At which pressure does the lattice parameter c of Cu5AuSn6 (P-3m1) reach 14.9699 Å, within 0.0300 Å? This is determined by calculations with PBEsol in VASP. No settings other than 0, 2, 4 and 8 GPa can be run.

At 0 GPa, 15.2400 Å is obtained.

Result so far: too high. It is known that pressure usually shortens the lattice parameters. Accordingly, 4 GPa was run next and gave 15.0446 Å.

Right direction, too short a step. A run further on, at 8 GPa, gives 14.8854 Å.

The search ends without a match. 4 GPa and 8 GPa are adjacent settings whose results bracket the target of 14.9699 Å, yet both fall outside the tolerance. 4 GPa comes closest, at 15.0446 Å. Linear interpolation between them gives about 5.9 GPa for the target.

A record of all runs, in chronological order, is given below.

```
pressure (GPa)    c (Å)
0               15.2400
4               15.0446
8               14.8854
```